# Matching a required elastic constant C44 within a set of crystals of space group Pm-3m

Among 9 crystals of space group Pm-3m, one is sought whose elastic constant C44 equals 24.22 GPa within 2.00 GPa. The candidates are calculated one after the other with MACE-MPA-0 in MACE. The mean nearest-neighbour distance of each candidate is known from earlier calculations and is listed below.

```
candidate  mean nearest-neighbour distance (Å)
Sc3GaO                                    2.37
Ca4Te3Se                                  3.15
PrB6                                      1.87
Sc3TlB                                    2.53
Zn8AgAu7                                  2.75
Sr3NiO4                                   2.51
Sr4SeS3                                   3.06
Sc3AlO                                    2.38
Sc3InO                                    2.42
```

The choice is guided by earlier results for crystals of space group Pm-3m: where the mean nearest-neighbour distance is larger, the elastic constant C44 mostly takes a smaller value.

1. Starting with Zn8AgAu7, the calculated elastic constant C44 is 42.01 GPa.
2. To lower the result, the search moves to a larger mean nearest-neighbour distance: Sr4SeS3, with 3.06 Å, gives 25.42 GPa.

As this agrees with the target value of 24.22 GPa within the tolerance, this crystal is the one sought.